At which strain along [110] under uniaxial stress does Te (Pm-3m) attain a volume per atom of 32.26 Å³, within 0.01 Å³? rSCAN calculations in GPAW address this. We considered exclusively the values -3, -2, -1 and 0 %.

Initially, at 0 %, the value is 32.31 Å³. Because stretching a crystal usually gives it more volume, a result that is too high points to -1 % as the next setting. This run gives 32.26 Å³. Agreement with the target of 32.26 Å³ is within the tolerance, which concludes the search after two runs.